# Selecting a crystal by its Young's modulus from among crystals of three elements

Calculations with PET-OMat-S in UPET 0.3.1 are used to identify which of 11 crystals of three elements has a Young's modulus of 53.72 GPa, to within 5.00 GPa. They are done one candidate at a time. The mean nearest-neighbour distance of each candidate is known from earlier calculations and is listed in the following table.

```
candidate	structure	mean nearest-neighbour distance (Å)
Pd4SiGe3	R3	2.5790
CaMg2N2	P-3m1	2.2280
Cu2TeSe	P-6m2	2.6403
FeCo2Ni2	I4/mmm	2.4665
SrZrNi10	P6/mmm	2.4727
CrRuB8	P2/m	1.8158
NbVO5	Cc	1.8063
In2SbP	R-3m	2.8553
Al2SbP	R3m	2.4670
Fe2Ni3Pd3	Pm	2.5436
In2SbAs	P-4m2	2.7488
```

In earlier results for crystals of three elements, the mean nearest-neighbour distance and the Young's modulus mostly move in opposite directions: a larger mean nearest-neighbour distance goes with a lower Young's modulus. This is used to select the next candidate.

1. The calculation for FeCo2Ni2, the first candidate, yields 175.59 GPa.
2. Since the value lies above the target, In2SbP follows, with its larger mean nearest-neighbour distance of 2.8553 Å. It yields 49.49 GPa.

This crystal is therefore the one that was sought, and the search ends here.